This search looks for a crystal among 8 crystals that contain lead whose effective hole mass comes to 0.592 mₑ, to within 0.030 mₑ. Each is calculated in turn with PBEsol+U in SIESTA 5.4.2. Geometry came from a prior PBE relaxation.

Earlier calculations supply minimum direct gap for all candidates, listed below.

```
candidate,structure,minimum direct gap (eV)
SnPbO3,I4/m,1.638
Ti2SnPb3O9,P4mm,2.217
ZrTi2Pb3O9,P4mm,2.790
PbTiO3,I4/m,2.659
TiSnPb2O6,R3m,2.429
HfTi2Pb3O9,P4mm,2.741
HfPbO3,I4/m,2.327
PbZrO3,I4/m,2.310
```

Among crystals that contain lead, earlier results link a larger minimum direct gap to a smaller effective hole mass in most cases. The search uses this to pick the next candidate.

First candidate: SnPbO3. Effective hole mass: 3.485 mₑ. This is too high, so a crystal with a larger minimum direct gap comes next: ZrTi2Pb3O9, whose minimum direct gap is 2.790 eV. It gives 0.599 mₑ. The result is close enough to 0.592 mₑ, so this crystal is the one. Search finished.